### How the biaxial strain in the (11-20) plane can be chosen to give CdHgAsI (R3m) a set mean nearest-neighbour distance

We now ask at which biaxial strain in the (11-20) plane the mean nearest-neighbour distance of CdHgAsI (R3m) reaches 2.7127 Å, to within 0.0008 Å, and we answer this with calculations using PBE in Quantum ESPRESSO 7.5. Here the choice is limited: a run can be performed at 0, +0.75, +1.5 and +2.25 %, and at no other setting.

The first run, at +0.75 %, gives 2.7160 Å. The value is above the target, but from one run alone we cannot tell in which direction to go. A second run at +2.25 % gives 2.7088 Å. By a linear estimate from the last two runs, the target should lie at about +1.44 %. The run at +1.5 %, the nearest setting available, gives 2.7126 Å. This meets the target of 2.7127 Å within the tolerance, which brings the search to an end.